This exercise looks for an elastic constant C11 of 43 GPa, within 3 GPa, among 11 crystals that contain tin. Candidates are run one after the other with PET-OMAD-S in UPET.

The following table gives the mean nearest-neighbour distance of the candidates, taken from earlier calculations.

| candidate | mean nearest-neighbour distance (Å) |
|---|---|
| LiZnPtSn (F-43m) | 2.72 |
| CuAu2Sn3 (P-3m1) | 2.70 |
| Ge4SnC (I-4m2) | 2.31 |
| Li2AuSn (F-43m) | 2.79 |
| Sn4PbS5 (I4/mmm) | 2.85 |
| Ge2SnPb2C (I-4m2) | 2.51 |
| Si2Sn (P3m1) | 2.47 |
| YPt2Sn (Heusler) | 2.91 |
| CsSnI3 (cubic perovskite) | 3.31 |
| Al7Sn (P4/mmm) | 2.85 |
| Si7SnC8 (P3m1) | 1.90 |

Among crystals that contain tin, a larger mean nearest-neighbour distance has mostly gone with a lower elastic constant C11 in earlier results. The search uses this to choose candidates.

For Si2Sn, the first candidate, the calculation gives 114 GPa.

We need a lower value and therefore a larger mean nearest-neighbour distance. The next candidate, LiZnPtSn (2.72 Å), yields 112 GPa.

The value is too high. YPt2Sn, with a larger mean nearest-neighbour distance of 2.91 Å, comes next and gives 144 GPa.

The rule of thumb fails for YPt2Sn, whose result moved away from the target. Since the mean nearest-neighbour distance is not the only factor, we keep searching. Since the value is above the target, the next choice is CsSnI3, whose mean nearest-neighbour distance is larger at 3.31 Å. The result is 41 GPa.

This crystal is the one that was looked for, and the search ends.